### The strain along [0001] under uniaxial stress at which AlGa2SbN2 (P3m1) attains a specified volume per atom

For AlGa2SbN2 (P3m1), the question is which strain along [0001] under uniaxial stress yields a volume per atom of 16.06 Å³, within 0.02 Å³. The answer is sought through r2SCAN+rVV10 calculations performed with VASP 6.6.1. Calculations are available only at the following settings: -2.4, -1.6, -0.8 and 0 %.

The search begins at 0 %, which gives 16.17 Å³. At this stage the result is too high. It is known that stretching a crystal usually gives it more volume. The search therefore moves to -1.6 %, where the value is 15.94 Å³.

The straight line through the previous two results meets the target at about -0.77 %. Taking the nearest available setting, -0.8 %, the value obtained is 16.05 Å³. The value is sufficiently close to the target of 16.06 Å³, and the search is complete after three runs.